For TiSiC2 (R3m), the biaxial strain in the (0001) plane is sought at which the volume per atom equals 12.13 Å³ within a tolerance of 0.02 Å³. The volume per atom is calculated with PBE using VASP. Calculations are available only at -0.75, 0, +0.75 and +1.5 %.

The first run, at 0 %, gives 11.86 Å³.
Because stretching a crystal usually gives it more volume, a value that is too low points to +0.75 % as the next setting. This run gives 12.00 Å³.
A straight line through the two most recent results suggests the target near +1.45 %. The closest available setting is at +1.5 %, and there the value is 12.13 Å³.
The value is thus close enough to the target of 12.13 Å³, and the search concludes.